Search among crystals that contain tantalum for a specified density of states near the Fermi level

Among 13 crystals that contain tantalum, a crystal with a density of states near the Fermi level of 0.388 states/eV per atom (tolerance 0.020 states/eV per atom) is sought. Candidates are calculated one after the other with PBEsol using CP2K 2026.2. Prior to these calculations, all structures were relaxed using r2SCAN.

The mean atomic mass of each candidate is already known and is listed below.

```
candidate   structure  mean atomic mass (u)
Ta2N            P-31m                   125
Ta2W3N5            Cm                    98
Ta2Nb2CrN5      P-6m2                    67
ScTaN2       P6_3/mmc                    63
TiTa3Nb2C3         Cm                    90
TaSi3C4            Cm                    39
Ta2NbMoP4        P3m1                    84
Ta3Sb2           R-3m                   157
TaNb2Ge6         C222                    89
TaNbN2          P-6m2                    75
TaNbCo6         P-6m2                    78
HfTaSiC           R3m                   100
Ba2TaFeO6      P4/mmm                    61
```

Earlier results for crystals that contain tantalum show that a higher mean atomic mass mostly goes with a higher density of states near the Fermi level. This is used to guide the choice of candidates.

1. The first crystal calculated is Ba2TaFeO6, with a density of states near the Fermi level of 0.214 states/eV per atom.
2. Too low a value calls for a higher mean atomic mass, and Ta2NbMoP4, with 84 u, is calculated next, yielding 0.311 states/eV per atom.
3. By a straight line through the last two points, the target lies near a mean atomic mass of 102 u. HfTaSiC, with 100 u, comes closest and gives 0.630 states/eV per atom.
4. A straight line through the last two results puts the target at a mean atomic mass of about 88 u. Of the candidates left, TaNb2Ge6 comes nearest, at 89 u. It gives 0.391 states/eV per atom.

This is the crystal that was sought, and the search ends after four runs.